## A search among crystals of four elements for a chosen band gap

Using HSE06 in VASP 6.6.1, I calculated the band gap for one candidate at a time, to find which of 13 crystals of four elements reaches 1.61 eV within 0.20 eV. The structures were not relaxed in these calculations but had been relaxed with PBEsol before. Below is the mean atomic mass of every candidate, which did not need to be calculated:

<table>
<tr><th>candidate</th><th>mean atomic mass (u)</th></tr>
<tr><td>Y6ScAlN8 (P2/m)</td><td>44.8</td></tr>
<tr><td>NaCdCuTe2 (P-4m2)</td><td>90.8</td></tr>
<tr><td>ZrTiGe2O8 (P2/m)</td><td>34.4</td></tr>
<tr><td>CdCu2GeSe4 (I-42m)</td><td>78.5</td></tr>
<tr><td>Cd4Hg2Se3S3 (P3m1)</td><td>98.7</td></tr>
<tr><td>Cs2InAgBr6 (Fm-3m)</td><td>96.8</td></tr>
<tr><td>Cr12CdHgGe2 (Fm-3)</td><td>67.6</td></tr>
<tr><td>MgSc4CdS8 (F-43m)</td><td>40.9</td></tr>
<tr><td>LuYSi2O7 (C2)</td><td>39.3</td></tr>
<tr><td>TiPbSeO2 (P4mm)</td><td>73.2</td></tr>
<tr><td>YSc2InN4 (I4/mmm)</td><td>43.7</td></tr>
<tr><td>Na2SrV4O12 (P4/nbm)</td><td>27.9</td></tr>
<tr><td>ZrHfGe2O8 (I-4m2)</td><td>45.2</td></tr>
</table>

The search was guided by a trend seen in earlier results for crystals of four elements, namely that a higher mean atomic mass mostly comes with a smaller band gap.

The first calculation, for Na2SrV4O12, gave 4.48 eV. As the value was too high, I moved to TiPbSeO2, whose mean atomic mass of 73.2 u is higher. It gave 1.50 eV. This crystal is therefore the one sought, found after two runs.